The question was what pressure brings the maximum zone-centre phonon frequency without LO shift of GaAlP2 (P3m1) to 386 cm⁻¹, give or take 1 cm⁻¹. I searched for the answer with GFN1-xTB in tblite. Runs are possible only at 0, 0.5, 1, 1.5 and 2 GPa.

I started at 0 GPa and got 370 cm⁻¹. The value from my first run was too low, and that run had used the last setting available in that direction. That left one side only, so I tried 1 GPa and got 381 cm⁻¹. From a linear estimate based on the last two results, the target should lie near 1.45 GPa. I ran the closest available setting, 1.5 GPa, and got 386 cm⁻¹. This is close enough to 386 cm⁻¹, and the search ended with that run.